## Matching a target density of states near the Fermi level within a set of crystals that contain iron

Sought: which of 10 crystals that contain iron has a density of states near the Fermi level of 0.9 states/eV per atom, within 0.1 states/eV per atom. The density of states near the Fermi level is calculated with PBE in VASP 6.6.1, one candidate at a time.

Known in advance for all candidates is the mean atomic mass, given in the following table.

\begin{tabular}{lrr}
\hline
candidate & structure & mean atomic mass (u) \\
\hline
AlFe2B2 & Cmmm & 32.06 \\
Fe3Co2Ni & P-3m1 & 57.35 \\
Zn2Fe3Ni5 & P4/mmm & 59.18 \\
FeCo2Te4 & C2/m & 97.73 \\
Zr2FeB2 & P4/mbm & 51.98 \\
Mn3Fe3Sn2N2 & P-4m2 & 59.78 \\
MnFe2Ni5 & Pmmm & 57.51 \\
Al3FeCo4 & Im-3m & 46.57 \\
FeSe & rock salt & 67.41 \\
FeCoSi4 & R-3m & 37.85 \\
\hline
\end{tabular}

Previous results for crystals that contain iron indicate that a higher mean atomic mass mostly comes with a higher density of states near the Fermi level. Candidates were chosen with this in mind.

1. A first calculation, for AlFe2B2, gives 0.4 states/eV per atom.
2. Too low. Next comes Zr2FeB2, whose mean atomic mass is higher (51.98 u). Result: 0.4 states/eV per atom.
3. Below target, so the next candidate has a higher mean atomic mass: Mn3Fe3Sn2N2 at 59.78 u, giving 0.8 states/eV per atom.

This crystal meets the target. The search was completed in three runs.